Which of 9 films with (110) faces that contain selenium reaches an ionisation energy of 3.880 eV, within 0.060 eV, is settled by calculation. With LDA in SIESTA, the candidates are treated one at a time.

The following table gives, for each candidate, the mean nearest-neighbour distance obtained in earlier calculations.

| candidate | crystal structure | film | mean nearest-neighbour distance (Å) |
|---|---|---|---|
| SrSe(110) | rock salt | 19.7 Å | 3.023 |
| SnPb2TeSe2(110) | I4/mmm | 9.2 Å | 2.981 |
| InCuSe2(110) | I-42d | 6.1 Å | 2.416 |
| HgSe(110) | zinc blende | 8.7 Å | 2.587 |
| GaCuSe2(110) | I-42d | 4.0 Å | 2.350 |
| Cd2TeSe(110) | – | 9 Å, Se at the surface | 2.647 |
| CdSe(110) | zinc blende | 10.8 Å | 2.593 |
| Hg3TeSe2(110) | – | 7 Å, Se at the surface | 2.687 |
| GeSnSe2(110) | Cmc2_1 | 12.5 Å | 2.635 |

Within films with (110) faces that contain selenium, earlier results show a larger mean nearest-neighbour distance mostly paired with a lower ionisation energy, and this is what guides the choice here.

The first candidate is HgSe(110), whose ionisation energy comes out as 5.477 eV. This is too high, so the next candidate should have a larger mean nearest-neighbour distance: SrSe(110), with a mean nearest-neighbour distance of 3.023 Å. It gives 3.914 eV. With this, the crystal that matches the target of 3.880 eV has been found.